The question addressed was at which biaxial strain in its plane the mean nearest-neighbour distance of WMoSe4 (single layer) attains 2.5462 Å, within 0.0008 Å. It was answered by MACE-MPA-0 calculations performed with MACE 0.3.16. Runs are available at 0, +1, +2 and +3 % only.

At 0 %, a value of 2.5411 Å was obtained in the first run. A value that is too low has been obtained up to this point. Since stretching a crystal usually moves its atoms apart, the setting +2 % is selected next, and the result is 2.5510 Å. A straight line through the last two runs reaches the target at about +1.0 %. The nearest available setting, +1 %, was used next and gave 2.5460 Å. The tolerance is met, and the search is concluded with three runs in total.